Search over pressure for AlNi (CsCl type). Target density: 5.998 g/cm³ ± 0.010 g/cm³. Method PET-OMat-S, program UPET. The grid of settings is fixed at 0, 2, 4 and 8 GPa, so every run has to use one of these.

Run 1: 0 GPa, result 5.920 g/cm³. As pressure raises the density, a value that is too low calls for a step toward 4 GPa. That run gives 6.064 g/cm³. Straight-line estimate: 2.2 GPa. Next run at 2 GPa, the nearest available, returns 5.993 g/cm³. This is within tolerance of the target, so the search ends.